**Searching among crystals of two elements for a given entropy at 298 K**

To find which of 11 crystals of two elements has an entropy at 298 K of 33.2 J/(K·mol of atoms) within 0.9 J/(K·mol of atoms), candidates are calculated one at a time with PBEsol in VASP.

Already available for all candidates is the mean atomic mass, listed here:

| candidate | mean atomic mass (u) |
|---|---|
| Pd3Ir (Cu3Au type) | 128 |
| HfMo2 (cubic Laves) | 123 |
| TaSb2 (C2/m) | 141 |
| TaSi2 (I4/mmm) | 79 |
| Li3Ag (Cu3Au type) | 32 |
| NbB2 (P6/mmm) | 38 |
| CaPb (P4/mmm) | 124 |
| ScCd (CsCl type) | 79 |
| Cr2B (I4/mcm) | 38 |
| HfO2 (I4_1/amd) | 70 |
| PtS (P4_2/mmc) | 114 |

Among crystals of two elements, a higher mean atomic mass has mostly gone with a higher entropy at 298 K in earlier results, and the search uses this as a guide. The first candidate is Pd3Ir, with an entropy at 298 K of 35.5 J/(K·mol of atoms). Since the value is too high, the search turns to a lower mean atomic mass, choosing HfMo2 (123 u). It gives 33.1 J/(K·mol of atoms). Since the value is within the tolerance, this crystal is the answer, and no further crystals need to be checked.